## Picking out one of the crystals that contain zirconium with a given effective hole mass

Which of these 12 crystals that contain zirconium has an effective hole mass of 1.6 mₑ, give or take 0.1 mₑ? We go through them one by one, computing the effective hole mass with LDA in GPAW 26.7.0.

Earlier calculations provide the band gap for all of the candidates, collected in this table:

```
candidate                  band gap (eV)
BaZrO3 (cubic perovskite)            3.2
ZrSiO4 (I-4m2)                       3.5
Ba4ZrHfSi4O16 (P4)                   4.3
SrCaZrTiO6 (P-42c)                   2.8
ZrIrSb (half-Heusler)                1.4
Zr3Si5C8 (P-4)                       0.3
ZrTiO4 (Cmmm)                        2.2
ZrSiC2 (P6_3mc)                      0.8
Ca2ZrPbO6 (P4/mmm)                   2.4
ZrTiMn2O6 (R3)                       0.9
Ba2ZrHfO6 (Fm-3m)                    3.3
Ba2ZrTiO6 (Fm-3m)                    2.4
```

We lean on earlier results for crystals that contain zirconium here, which show that those with a larger band gap mostly also have a larger effective hole mass.

1. Our first pick is ZrTiMn2O6. It comes out at 2.5 mₑ.
2. The value lies above the target. A crystal with a smaller band gap should help, so Zr3Si5C8 (0.3 eV) is next, giving 0.7 mₑ.
3. A straight line through the last two results puts the target at a band gap of about 0.6 eV. Among the candidates left, ZrSiC2 comes nearest with 0.8 eV, and it gives 0.7 mₑ.

So here is where the search ends up. Going by the results so far and the rule we used to steer it, the crystal we want should have its band gap somewhere between 0.8 eV and 0.9 eV, but none of the untried candidates falls in that window. After three runs, the closest we got was the value of ZrTiMn2O6, at 2.5 mₑ.